Problem: at which pressure does the mean nearest-neighbour distance of CuAgSn (I4mm) reach 2.707 Å, within 0.005 Å? Calculations with PBE in SIESTA 5.4.2 answer this. Runs can be done only at 0, 4, 8 and 16 GPa.

The first run, at 0 GPa, gives 2.807 Å.

Next step: 4 GPa, chosen because the value is too high and pressure usually brings the atoms closer together. This run gives 2.775 Å.

The straight line through the last two points meets the target near 12.5 GPa. Next, then, is 16 GPa, with 2.710 Å.

That result is close enough to the target of 2.707 Å, and the search stops after three runs.